Which of 10 crystals that contain arsenic has a minimum direct gap of 2.6 eV, within 0.1 eV? Candidates are calculated one by one with r2SCAN+D3(BJ)-ATM in the unnamed plane-wave code. The table lists the known mean atomic mass of each candidate.

<table>
<tr><th>candidate</th><th>structure</th><th>mean atomic mass (u)</th></tr>
<tr><td>Ga3InAsP3</td><td>Amm2</td><td>61</td></tr>
<tr><td>Ga2InAs3</td><td>P6_3mc</td><td>80</td></tr>
<tr><td>AlInSbAs</td><td>P3m1</td><td>85</td></tr>
<tr><td>AlGaIn4As6</td><td>Cm</td><td>84</td></tr>
<tr><td>Ga7AsP6</td><td>Cm</td><td>53</td></tr>
<tr><td>NbAsO4</td><td>P-1</td><td>39</td></tr>
<tr><td>Al4B4As3PN4</td><td>P-6m2</td><td>29</td></tr>
<tr><td>CuAsCl4</td><td>C2/m</td><td>47</td></tr>
<tr><td>GaAs</td><td>wurtzite</td><td>72</td></tr>
<tr><td>ZnSnAsP</td><td>R3m</td><td>72</td></tr>
</table>

Among crystals that contain arsenic, earlier results link a higher mean atomic mass to a smaller minimum direct gap in most cases. The search uses this to pick the next candidate. The first crystal calculated is GaAs, with a minimum direct gap of 1.1 eV. This lies below the target. A crystal with a lower mean atomic mass is tried next: NbAsO4, at 39 u. The result is 2.6 eV. This crystal meets the target within tolerance. The search stops here.